We now ask at which share of Pt replaced by Sn the lattice parameter b of Pt2Se3S (single layer) reaches 6.43 Å, to within 0.01 Å, and we answer this with calculations using r2SCAN in GPAW. In answering this, we are restricted to the settings at which a run can be made, namely 0, 25, 50, 75 and 100 %.

The search opens with a run at 0 %, which gives 6.33 Å. The first run was made at one end of the range of settings, and its value came out too low. Only settings on one side of it are left to try, so we turn next to 25 %, which gives 6.38 Å. Fitting a straight line to the last two points, we expect the target at about 50 %, so the next run is at 50 %, the nearest available setting. It yields 6.43 Å. Since this is within the tolerance of the target, the search ends at this point.